Search for a target volume per atom among crystals that contain bismuth

The aim is to find, among 10 crystals that contain bismuth, one with a volume per atom of 14.07 Å³ within 0.90 Å³. Candidates are calculated one after the other with RPBE in SIESTA 5.4.2.

The known mean atomic mass of the candidates is as follows.

```
candidate	mean atomic mass (u)
Pd3BiSbSe2 (C2/m)	115.42
Sc6BiSb (P-6m2)	75.06
Ti6BiSb (P-6m2)	77.24
GaBi (zinc blende)	139.35
Hf6BiSb (P-6m2)	175.21
Ba2AgAuBi2 (P-6m2)	166.24
LiZrHfBiO6 (I-4)	58.16
BaBiO3 (cubic perovskite)	78.86
LaSc2BiO6 (R32)	53.38
Na3Li3Bi2 (P3m1)	63.47
```

Since earlier results for crystals that contain bismuth mostly pair a higher mean atomic mass with a larger volume per atom, the candidates are chosen accordingly.

1. Starting with Na3Li3Bi2, the result is 27.95 Å³.
2. Being above the target, this calls for a lower mean atomic mass. LaSc2BiO6, at 53.38 u, gives 13.87 Å³.

This result lies within the tolerance, so this crystal is the one looked for.